The search covers 9 crystals of space group P3m1 for a maximum zone-centre phonon frequency without LO shift of 860 cm⁻¹, within 30 cm⁻¹. Each candidate is run separately with PBE in Quantum ESPRESSO.

Below, the mean atomic mass of each candidate, known in advance.

```
candidate  mean atomic mass (u)
Al2SbAs                    62.7
TiCdSbN                    74.0
Al2AsP                     40.0
In2SbAs                   106.6
Si3SnC4                    31.4
Zr3Si5C8                   31.9
YGaN2                      46.7
AuSbTeSe                  131.3
Si5SnC6                    27.6
```

Earlier results for crystals of space group P3m1 show that a higher mean atomic mass mostly goes with a lower maximum zone-centre phonon frequency without LO shift, which guides the choice.

1. First up is TiCdSbN, at 799 cm⁻¹.
2. To go up, the next choice is Al2SbAs, whose mean atomic mass of 62.7 u is lower. It gives 344 cm⁻¹.
3. Al2SbAs breaks the rule of thumb and moves away from the target. Since mean atomic mass is not all that counts, the search goes on. To go up, the next choice is Si5SnC6, whose mean atomic mass of 27.6 u is lower. It gives 912 cm⁻¹.
4. Linear estimate: a mean atomic mass of about 30.8 u. Nearest remaining candidate Si3SnC4 (31.4 u), result 880 cm⁻¹.

The result meets the target of 860 cm⁻¹, which ends the search with this crystal.